For Pt4Si3Ge (Pm) we are looking for the strain along [100] under uniaxial stress that gives a density of 12.36 g/cm³, with a tolerance of 0.01 g/cm³. The calculations use PET-OMat-S in UPET 0.3.1. Keep in mind that runs are possible only at -2.4, -1.2, 0, +1.2 and +2.4 %, and at no other setting.

A first run at 0 % gives 12.39 g/cm³.

The result is too high. It helps to recall that stretching a crystal usually lowers its density. Following that, we try +1.2 %, which gives 12.36 g/cm³. That falls within the tolerance, so we are done.